# Pressure and the lattice parameter b of CoCu2SnSe4 (Fmm2)

For CoCu2SnSe4 (Fmm2), the question was at which pressure its lattice parameter b would equal 7.922 Å, within 0.007 Å. It was answered with PBEsol calculations run in VASP. Runs were possible only at 0, 1.5, 3 and 4.5 GPa.

The search began at 0 GPa, which gave 7.973 Å.

The last value was too high. The next setting, 1.5 GPa, was taken from the side indicated by the fact that pressure usually shortens the lattice parameters, and the run gave 7.925 Å.

This met the target within the tolerance. In all, two runs were made.